This section determines, by MACE-MPA-0+D3(BJ) calculations in MACE 0.3.16, the biaxial strain in the (0001) plane for which the minimum optical phonon frequency of MgGeN2 (R3m) is 143.34 cm⁻¹, within 0.90 cm⁻¹. No settings other than -1.6, -0.8, 0, +0.8 and +1.6 % are accessible to calculation.

The search begins at +1.6 %, where the result is 149.47 cm⁻¹.

At the limit of the range the value obtained was higher than required. The search therefore moves inward to 0 %, for which the calculation gives 142.74 cm⁻¹.

This result lies within the tolerance, and the search ended.